The question addressed here is at which strain along [100] under uniaxial stress the density of Ni3Pt5Si6Ge2 (Pm) equals 10.531 g/cm³ to within 0.005 g/cm³. Calculations with PET-OMat-S in UPET are used to answer it. The available runs are restricted to the settings -2.4, -1.2, 0, +1.2 and +2.4 %.

At 0 %, the first run yields 10.480 g/cm³.

As the current value is too low and stretching a crystal usually lowers its density, the search moves to -1.2 %. The result there is 10.505 g/cm³.

A straight line through the last two runs reaches the target at about -2.4 %. The nearest available setting is -2.4 %, which gives 10.530 g/cm³.

This lies within the tolerance, and the search is complete after three runs.

For reference, the complete sequence of runs is tabulated below.

| strain (%) | density (g/cm³) |
|---|---|
| 0 | 10.480 |
| -1.2 | 10.505 |
| -2.4 | 10.530 |